# Target minimum direct gap within crystals of three elements

Among 14 crystals of three elements, one with a minimum direct gap of 2.824 eV within 0.100 eV is sought. PBEsol calculations in the unnamed code, one candidate at a time.

Known formation energies of the candidates, taken from earlier calculations, are listed below.

| candidate | structure | formation energy (eV/atom) |
|---|---|---|
| Ca2In2O5 | Pmm2 | -2.124 |
| LiNbO3 | C2/c | -2.587 |
| ZrTiO4 | Pmc2_1 | -3.177 |
| LiCuO | I4/mmm | -1.202 |
| NbAlO4 | P-1 | -2.781 |
| Mg2CdSe3 | Cc | -0.997 |
| SrZn2O3 | Immm | -1.893 |
| Lu2Sn2O7 | C2/m | -2.473 |
| YCu3S3 | R-3 | -0.922 |
| ScAlN2 | Pmmn | -1.628 |
| Al5AsN4 | I-4 | -1.058 |
| Cd5Se2S3 | R3m | -0.606 |
| ScGaO3 | R-3 | -2.740 |
| ZrHfO4 | I4_1/a | -3.509 |

Previous results for crystals of three elements mostly pair a higher formation energy with a smaller minimum direct gap, and candidates are chosen accordingly.

For ZrTiO4, the first candidate, minimum direct gap is 3.123 eV. The value is above the target, so the next candidate has a higher formation energy. This is NbAlO4 (-2.781 eV/atom), which gives 2.892 eV. This crystal is the one looked for, and the search ends here.